### Search over strain along [100] under uniaxial stress for a specified transverse strain of CoNiPt2Ge4 (Pm)

The aim is to establish, by vdW-DF-C09 calculations in SIESTA, the strain along [100] under uniaxial stress at which the transverse strain of CoNiPt2Ge4 (Pm) equals 0.7 % to within 0.1 %. Only the settings -1.6, -0.8, +0.8 and +1.6 % are available for calculation.

We began at +0.8 %, which gives -0.4 %. It is known that a crystal that is stretched in one direction usually shrinks across it. As the present value is too low, the next run uses -1.6 %, which returns 0.7 %. The value falls within tolerance, which concludes the search after two runs.